We have 12 sheets that contain iodine and want the one whose energy above the bulk is 0.333 J/m², give or take 0.007 J/m². Each candidate is calculated separately with SevenNet-0+D3(BJ) in SevenNet 0.13.0. For each candidate, the mean nearest-neighbour distance is known from earlier work. The table lists them.

```
candidate          form  mean nearest-neighbour distance (Å)
HfIN       single layer                               2.4410
LaYI2O2        2 layers                               2.6485
BiI3       single layer                               3.0966
SbI3       single layer                               3.0377
CdI2           2 layers                               3.0029
SrIF           2 layers                               2.8158
LaBiI2O2       3 layers                               2.7185
ZnI2       single layer                               2.6377
Zn2PI          3 layers                               2.4155
CdI2O6     single layer                               1.9009
SbAsI6         2 layers                               2.8205
LaYGeI2        3 layers                               3.0537
```

Earlier results for sheets that contain iodine show that those with a larger mean nearest-neighbour distance mostly have a lower energy above the bulk. That is a useful guide when choosing the next candidate. The first candidate is LaYI2O2, and its energy above the bulk comes out at 0.365 J/m². The result is above the target, so I moved to a crystal with a larger mean nearest-neighbour distance, namely LaBiI2O2 (2.7185 Å). That gives 0.329 J/m². So this crystal is the one, found after two runs.